The aim is the pressure that brings the density of In4AsN3 (Pmm2) to 6.72 g/cm³ within 0.05 g/cm³. The calculations use PET-OMat-S in UPET. Calculations are available only at 0, 5, 10 and 20 GPa.

The calculation at 0 GPa, the starting point, gives 6.37 g/cm³. The value so far is too low. Since pressure raises the density, the next run used 10 GPa, which gave 6.97 g/cm³.

A straight line through the last two runs reaches the target at about 5.8 GPa. The nearest available setting, 5 GPa, gives 6.70 g/cm³. This result lies within the tolerance, which ends the search after three runs.

In order of execution, the runs are as follows.

```
pressure (GPa)  density (g/cm³)
0                          6.37
10                         6.97
5                          6.70
```